Crystals of four elements screened for a target shear modulus

A crystal with a shear modulus of 17 GPa (tolerance 3 GPa) is sought among 8 crystals of four elements. Each candidate is calculated in turn, using PET-OMat-S in UPET.

The mean nearest-neighbour distance of each candidate, taken from earlier calculations, is listed below.

```
candidate	structure	mean nearest-neighbour distance (Å)
HfTiNbN3	P3m1	2.185
Ba2VBiO6	P4/mmm	2.196
Ta2Nb4CN2	C2	2.175
BaMnBiP	I4/mmm	2.842
Ta4Nb4PC7	Imm2	2.281
CdCo6Cu2Si3	Cmmm	2.386
Al5GaSb3P3	Cm	2.467
Mg3Zn2Cd3Se8	Pm	2.559
```

For crystals of four elements, a larger mean nearest-neighbour distance has mostly been found together with a lower shear modulus in earlier results. The next candidate was selected on this basis.

1. First run, Ta4Nb4PC7: shear modulus 93 GPa.
2. The value exceeds the target. A larger mean nearest-neighbour distance is chosen, that of BaMnBiP (2.842 Å), giving 18 GPa.

This crystal is the one sought, and the search ends here.